The search looks among 9 crystals of 5 elements for one with an effective hole mass of 0.63 mₑ ± 0.05 mₑ. Candidates are calculated one by one with PBEsol in CP2K 2026.2. The geometries come from a prior relaxation with r2SCAN. Earlier calculations already provide the band gap for each candidate. These values are:

| candidate | structure | band gap (eV) |
|---|---|---|
| BaSrZrTiO6 | Pmmm | 2.20 |
| Zr3Hf3S2N6O | Cm | 1.20 |
| Cd3HgPb2Te4Se2 | Cm | 0.73 |
| KLaZrSnO6 | P-42c | 2.98 |
| LuYSc2Ta4O16 | C2 | 3.79 |
| YTaNbInO8 | P2 | 3.31 |
| BaSrTiSnO6 | Pmmm | 2.50 |
| Cs2InAgCl2F4 | I4/mmm | 1.97 |
| Zr3Hf3SN6O2 | Cm | 1.26 |

Earlier results for crystals of 5 elements show that those with a larger band gap mostly have a larger effective hole mass. This guides the choice of candidates.

1. First, LuYSc2Ta4O16 is calculated. Its effective hole mass is 2.06 mₑ.
2. Too high. Next is Zr3Hf3S2N6O, whose band gap is smaller at 1.20 eV. Result: 0.60 mₑ.

This crystal meets the target of 0.63 mₑ, and the search stops here.